## Finding the strain along [100] under uniaxial stress that gives Ni3Sn2Bi2 (Cm) a chosen volume per atom

Here the strain along [100] under uniaxial stress serves as the setting to be tuned. The goal is a volume per atom of 20.270 Å³ for Ni3Sn2Bi2 (Cm), within 0.020 Å³, as calculated with PBE in CP2K. Each calculation must use one of the settings -2, -1, 0, +1 and +2 %. Settings outside this list are not available.

The initial setting is 0 %. It gives 20.320 Å³.

It is known that stretching a crystal usually gives it more volume. With the current value too high, this fixes the side on which the next setting lies. The run at -1 % gave 20.226 Å³. The search ends without a setting that meets the target. The results for the neighbouring settings -1 % and 0 % enclose the target of 20.270 Å³. Both lie outside the tolerance. The better of the two is -1 %, which gives 20.226 Å³. Interpolating linearly between them gives about -0.5 % for the target.